# Finding a target formation energy among crystals of space group P3m1

Goal: among 14 crystals of space group P3m1, find one with a formation energy of -1.4399 eV/atom within 0.0500 eV/atom. Each candidate is calculated in turn with OFR2 using VASP.

Earlier calculations give the volume per atom of each candidate:

| candidate | volume per atom (Å³) |
|---|---|
| ZrNb2VN4 | 10.364 |
| Ti3TaAl2N2 | 13.134 |
| ZrNb2WN4 | 10.736 |
| VMo7C4 | 12.198 |
| ZrTaNb2N4 | 10.849 |
| Ti3VAl2N2 | 12.555 |
| CoNiIrSi6 | 13.540 |
| CoNiPdSi6 | 13.644 |
| CoNiPtSi6 | 13.718 |
| ZrHfNb2N4 | 11.086 |
| GaInAs2 | 25.247 |
| Zn6SeS5 | 19.784 |
| Cd6SeS5 | 25.469 |
| CoNiRuSi6 | 13.373 |

Earlier results for crystals of space group P3m1 show that those with a larger volume per atom mostly have a higher formation energy. This guides the choice.

The first candidate is CoNiIrSi6, and its formation energy comes out as -0.4442 eV/atom.

Too high. Turning to a smaller volume per atom, the next candidate is ZrNb2VN4 (10.364 Å³), which gives -1.4366 eV/atom.

That matches the target of -1.4399 eV/atom, so this is the crystal the search was looking for. Total: two runs.